# Finding the biaxial strain in the (001) plane that gives NbMnAlCo (F-43m) a chosen density

The aim is to find the biaxial strain in the (001) plane at which NbMnAlCo (F-43m) has a density of 7.652 g/cm³, within 0.007 g/cm³. Method: PBEsol in GPAW. The available settings are -1.5, -1, -0.5 and 0 %, and no others can be run.

At 0 % the result is 7.606 g/cm³.

So far the result is too low. Because stretching a crystal usually lowers its density, the search moves to −0.5 %, which gives 7.654 g/cm³. That result is close enough to 7.652 g/cm³. The search stops after two runs.